The question is at which pressure the change in volume per atom of ScHf5 (P-62m) reaches -4.544 %, within 0.200 %. Calculations with PET-MAD-S 1.6 in UPET provide the answer. Only the settings 1, 2, 3 and 4 GPa can be examined, as the runs are restricted to these values.

A first run at 2 GPa produces -2.425 %. Since the value exceeds the target and one run gives no indication of direction, the next calculation is placed at 3 GPa, yielding -3.560 %. From the last two runs, a linear estimate puts the target at roughly 3.9 GPa. The closest setting that can be used is 4 GPa, where the value is -4.656 %. That result falls within the tolerance, which brought the search to an end.